Search over biaxial strain in the (100) plane for the target effective hole mass of SiGeAs2O (Cc)

Runs with LDA in CP2K determine at which biaxial strain in the (100) plane the effective hole mass of SiGeAs2O (Cc) equals 0.473 mₑ, within 0.005 mₑ. A relaxation with PBEsol precedes these calculations and supplies the crystal structures. The available runs cover -3.6, -2.4, -1.2 and 0 % and no other settings.

The search begins at 0 %, with a result of 0.518 mₑ. Because the first run already sits at an extreme setting and its value is too high, the search can only move in one direction. The next run takes -2.4 % and yields 0.443 mₑ. A straight line through the last two runs reaches the target at about -1.4 %. The nearest available setting is -1.2 %, which gives 0.476 mₑ. This lies within the tolerance of the target, so the search ends here.